Among 10 crystals that contain strontium, a crystal with a c-axis Drude plasma energy of 4.01 eV, to within 0.20 eV, was sought. Candidates were calculated one after another with r2SCAN, using the unnamed code.

The table below gives the volume per atom of every candidate, as known from previous calculations.

| candidate | structure | volume per atom (Å³) |
|---|---|---|
| SrNiGe3 | I4mm | 18.99 |
| SrAlSi | P-6m2 | 24.94 |
| SrIrGe3 | I4mm | 20.25 |
| SrMg2InSn | I4mm | 27.94 |
| SrZnSi | P6_3/mmc | 23.83 |
| SrCuAgGe2 | I-4m2 | 20.02 |
| SrGa2Au3 | P6/mmm | 20.64 |
| SrAl2Ga2 | P-3m1 | 24.02 |
| SrNi2Ge2 | I4/mmm | 17.83 |
| SrCuAuGe2 | I-4m2 | 19.96 |

For crystals that contain strontium, previous results indicated that the volume per atom and the c-axis Drude plasma energy mostly moved in opposite directions, those with a larger volume per atom having a lower c-axis Drude plasma energy. This informed the selection. SrMg2InSn was calculated first, and its c-axis Drude plasma energy was found to be 2.68 eV. The value lay below the target, so the search moved to a smaller volume per atom. For SrAl2Ga2, with 24.02 Å³, the calculation gave 3.90 eV. With this result the search was complete, as the crystal met the target.